Here the question is which of 8 films that contain cadmium gives a surface energy of 0.570 J/m². A deviation of 0.007 J/m² is allowed. The surface energy is calculated candidate by candidate, using PBE+D3(BJ) in CP2K.

The table below shows the mean nearest-neighbour distance for each candidate. These values come from earlier calculations.

| candidate | crystal structure | film | mean nearest-neighbour distance (Å) |
|---|---|---|---|
| ZnCdSeS(11-20) | R3m | 6.1 Å | 2.38 |
| CdSiAs2(11-20) | R3m | 6.1 Å | 2.43 |
| CdSe(10-10) | wurtzite | 7.5 Å | 2.61 |
| CaCd2P2(11-20) | P-3m1 | 6.5 Å | 2.67 |
| CdSnS2(110) | P4/mmm | 5.6 Å | 2.64 |
| ZnCdTe2(110) | I-42d | 8.9 Å | 2.67 |
| CaCdAsBr(11-20) | P-6m2 | 4.8 Å | 2.74 |
| CdS(10-10) | wurtzite | 7.1 Å | 2.49 |

Earlier results cover films that contain cadmium. In them, the surface energy is mostly lower where the mean nearest-neighbour distance is larger. This helps decide which candidate to try.

1. First comes CaCdAsBr(11-20). Its result is 0.215 J/m².
2. This lies below the target. A smaller mean nearest-neighbour distance should help. CdS(10-10) is taken next, with a mean nearest-neighbour distance of 2.49 Å. The result is 0.498 J/m².
3. A linear estimate from the last two results gives a mean nearest-neighbour distance of about 2.43 Å. CdSiAs2(11-20) is nearest among those left. Its mean nearest-neighbour distance is 2.43 Å, and it gives 0.484 J/m².
4. This step went the wrong way. CdSiAs2(11-20) was chosen for its mean nearest-neighbour distance, but the result moved away. The mean nearest-neighbour distance alone does not decide. The search continues. With the result below the target, we chose ZnCdSeS(11-20), which had a smaller mean nearest-neighbour distance at 2.38 Å, and got 0.567 J/m².

This crystal meets the target of 0.570 J/m². The search is complete.